Runs with PBEsol in the unnamed code were used to locate the biaxial strain in the (001) plane at which the volume per atom of Pt2MoSi3 (Pmc2_1) equals 14.62 Å³ to within 0.04 Å³. Calculations can only be done at -1, 0, +1 and +2 %.

I started at 0 %, which gives 14.53 Å³. So far the value is too low. The next setting follows from the fact that stretching a crystal usually gives it more volume, which points to +2 %. Its result is 14.93 Å³.

The results at 0 % and +2 % fall on either side of the target, so +1 % was chosen between them. It gives 14.73 Å³. The search ends without a match. The results for 0 % and +1 %, which are adjacent settings, bracket 14.62 Å³, yet both miss the tolerance. Best is 0 % with 14.53 Å³, and interpolating linearly gives about +0.4 %.